The task is to find the biaxial strain in the (0001) plane giving YB2 (P6/mmm) a density of 5.297 g/cm³, to within 0.020 g/cm³. Runs are done with WC in SIESTA 5.4.2. The available settings are limited to -3.6, -2.4, -1.2 and 0 %.

The first result, at 0 %, is 5.146 g/cm³.

So far the result is too low, and stretching a crystal usually lowers its density. The search therefore moves to -1.2 %, giving 5.244 g/cm³.

A straight line through the last two results meets the target at about -1.8 %, so we run at the nearest available setting, -2.4 %, and get 5.341 g/cm³.

The target of 5.297 g/cm³ lies between the results for -2.4 % and -1.2 %, which are neighbouring settings, but neither result is within tolerance. The closest is -2.4 %, with 5.341 g/cm³. A straight line between the two results reaches the target at about -1.9 %.

All runs described above, in the order made:

\begin{tabular}{lr}
\hline
strain (\%) & density (g/cm³) \\
\hline
0 & 5.146 \\
-1.2 & 5.244 \\
-2.4 & 5.341 \\
\hline
\end{tabular}